A crystal with an ionisation energy of 4.94 eV within 0.10 eV is sought among 13 films that contain calcium. The calculations, performed one candidate at a time, employ PBEsol in Quantum ESPRESSO. The band gap of each candidate, known from earlier calculations, is listed below.

```
candidate,crystal structure,film,band gap (eV)
Ba2CaF6(11-20),P-3m1,8.5 Å,5.72
CaMgO2(10-10),R-3m,4.6 Å,1.77
CaZn2Sb2(11-20),P-3m1,8.8 Å,0.72
SrCaSi(001),Pnma,13.5 Å,0.30
CaAlAs(11-20),P3m1,4.0 Å,0.63
SrCa4S5(11-20),R-3m,4.0 Å,2.87
CaWO4(101),I4_1/a,14.2 Å,4.10
CaTe(001),rock salt,12.6 Å,1.55
Rb2CaHfSe4(010),C2/m,4.0 Å,2.49
CaCd2P2(11-20),P-3m1,6.4 Å,0.44
CaLiN(010),Pnma,3.6 Å,0.23
Ca2SbCl(11-20),P3m1,9.2 Å,1.30
Ca2SbBr(11-20),P-6m2,5.3 Å,1.48
```

As earlier results for films that contain calcium show, candidates whose band gap is larger usually have an ionisation energy that is higher as well. The search is steered by this trend. The initial candidate, CaLiN(010), returns an ionisation energy of 2.40 eV. With the result too low, CaWO4(101) is selected for its larger band gap (4.10 eV). Its calculated value is 6.17 eV. From a straight line through the last two results, a band gap of about 2.84 eV is expected to meet the target. The remaining candidate nearest to this is SrCa4S5(11-20), at 2.87 eV, giving 4.89 eV. Accordingly, this is the crystal in question, and the search ends here.